Here I determine, with optB88-vdW calculations in CP2K 2026.2, the strain along [001] under uniaxial stress at which GaAlN2 (P4/mmm) has a volume per atom of 9.132 Å³ within 0.005 Å³. I could only run the calculations at -3, -2, -1 and 0 %.

My first run is at 0 % and yields 9.166 Å³. The last result was too high. Since stretching a crystal usually gives it more volume, the target lies toward −1 %, and that run gave 9.133 Å³. It meets the target of 9.132 Å³ within the tolerance, so I made no further runs.